There are 13 crystals of space group P3m1 to choose from, and the target is a band gap of 0.54 eV, within 0.06 eV. Each candidate gets its own LDA calculation in SIESTA. Structural relaxation was done beforehand, with PBE. Each candidate comes with a known mean atomic mass, shown in the following table.

```json
[
  {"candidate": "Al2InSb2As", "mean atomic mass (u)": 81.20},
  {"candidate": "Cu6TeSe5", "mean atomic mass (u)": 75.31},
  {"candidate": "Si4GeC5", "mean atomic mass (u)": 24.50},
  {"candidate": "ZrCdSeC", "mean atomic mass (u)": 73.65},
  {"candidate": "Al2Ga3In3N8", "mean atomic mass (u)": 44.98},
  {"candidate": "CoNiCu", "mean atomic mass (u)": 60.39},
  {"candidate": "MnCd2SeS2", "mean atomic mass (u)": 70.47},
  {"candidate": "AlGaIn4Sb6", "mean atomic mass (u)": 107.21},
  {"candidate": "Al2InN3", "mean atomic mass (u)": 35.13},
  {"candidate": "Si7SnC8", "mean atomic mass (u)": 25.71},
  {"candidate": "AlIr", "mean atomic mass (u)": 109.60},
  {"candidate": "MnCoTeSe", "mean atomic mass (u)": 80.11},
  {"candidate": "Sc2GaN3", "mean atomic mass (u)": 33.61}
]
```

Among crystals of space group P3m1, a higher mean atomic mass has mostly gone together with a smaller band gap in earlier results, and that pattern guides the search. Starting with CoNiCu, the calculation gives 0.00 eV. Below the target, then. Next in line is Sc2GaN3, chosen for its lower mean atomic mass of 33.61 u, and it gives 1.98 eV. The last two points suggest, along a straight line, a mean atomic mass near 53.09 u. Among those left, Al2Ga3In3N8 is closest at 44.98 u, and its result is 0.55 eV. This is the crystal the search was looking for, found after three runs.